I want the formation energy of Ta3Br8 (single layer) to come to -1.06 eV/atom, within 0.01 eV/atom, and I search for the share of Br replaced by Cl that achieves this with PBEsol calculations in VASP. For this exercise, runs are possible at 0, 25, 50, 87.5 and 100 % only.

I start at 100 % and get -1.28 eV/atom.

Because the first setting was already the last one available in its direction, a value that is too low leaves me with one side to search. I pick 87.5 % and obtain -1.25 eV/atom.

By a straight line through the two most recent points, the target lies at about 8 %. At 0 %, the closest setting I can use, I get -1.01 eV/atom.

The linear estimate from the last two runs is about 18 %. I use 25 %, the nearest available setting, which gives -1.06 eV/atom.

This meets the target of -1.06 eV/atom within the tolerance, and the search stops.